WSi2 (I4/mmm): isotropic strain for a specified volume per atom

This search finds the isotropic strain for which WSi2 (I4/mmm) reaches a volume per atom of 12.16 Å³, with a tolerance of 0.30 Å³. Runs use r2SCAN in the unnamed code. The available settings are limited to -5.62, -1.42, 0, +1.31 and +2.24 %. No other values can be run.

A first calculation at 0 % yields 13.42 Å³.

A stretched lattice has more volume per atom. As the value is too high, -5.62 % is the next setting to try. It gives 11.28 Å³.

A straight line through the last two runs reaches the target near -3.31 %. The nearest available setting, -1.42 %, gives 12.85 Å³.

Look at -5.62 % and -1.42 %. No other setting lies between them. The target of 12.16 Å³ falls between their results. But both results miss the tolerance. So the search ends with -1.42 % as the closest, at 12.85 Å³. Drawing a straight line between the two results gives about -3.27 %.